# Screening the work function of films with (100) faces that contain germanium

The question is which of 12 films with (100) faces that contain germanium has a work function of 4.61 eV, within 0.04 eV. The work function is calculated with PBE in VASP, one candidate at a time.

Earlier calculations give the mean nearest-neighbour distance of each candidate, listed in the table below.

| candidate | crystal structure | film | mean nearest-neighbour distance (Å) |
|---|---|---|---|
| ZrHfGe2(100) | Pmmn | 4.0 Å | 2.7601 |
| ScAuGe(100) | P4/nmm | 11.9 Å | 2.7353 |
| ZnAuGe2(100) | Pmn2_1 | 8.0 Å | 2.5847 |
| MgNi2AgGe2(100) | Pmn2_1 | 8.1 Å | 2.4709 |
| Ti2Ni2SiGe(100) | Pmn2_1 | 5.6 Å | 2.3992 |
| HfPtGe2(100) | Pmn2_1 | 7.7 Å | 2.6140 |
| CoNiSiGe(100) | P2_1 | 9.2 Å | 2.3034 |
| Ni2Ge(100) | Pnma | 7.7 Å | 2.3752 |
| PdGe(100) | Pnma | 5.9 Å | 2.5380 |
| NiPdSiGe(100) | Pmn2_1 | 7.0 Å | 2.3403 |
| PtGe2(100) | – | 12 Å, Ge at the surface | 2.4834 |
| TiTaSiGe(100) | Pmmn | 3.6 Å | 2.5844 |

For films with (100) faces that contain germanium, earlier results link a larger mean nearest-neighbour distance with a smaller work function in most cases, which indicates where to look next.

Calculation starts with Ti2Ni2SiGe(100), whose work function comes out at 4.50 eV.

A value that is too low calls for a smaller mean nearest-neighbour distance, so Ni2Ge(100), whose mean nearest-neighbour distance is 2.3752 Å, is calculated next, giving 4.62 eV.

This is the crystal that matches 4.61 eV, found after two runs.